Here the task was to find, among 9 crystals that contain lutetium, a crystal with a volume per atom of 10.237 Å³ (tolerance 0.600 Å³). We worked through them one by one with WC calculations in SIESTA 5.4.2.

For every candidate the mean atomic mass was on hand from the start, listed in the table below.

| candidate | structure | mean atomic mass (u) |
|---|---|---|
| LaLuAl2O6 | Imm2 | 46.4 |
| LuH2 | fluorite | 59.0 |
| LuSF | R-3m | 75.3 |
| LuTaO4 | P2/c | 70.0 |
| LaLuO3 | P3m1 | 72.4 |
| LuAlO3 | C2/m | 50.0 |
| LuMg2 | P6_3/mmc | 74.5 |
| LuAl2 | cubic Laves | 76.3 |
| LuMg | CsCl type | 99.6 |

Earlier results for crystals that contain lutetium showed that those with a higher mean atomic mass mostly had a larger volume per atom. We used that to guide the choice.

We picked LuAlO3 to start with, and it came out at 11.319 Å³.

With the result above the target, we chose LaLuAl2O6, which had a lower mean atomic mass at 46.4 u, and got 10.482 Å³.

That matched 10.237 Å³, which made this the crystal we had been after.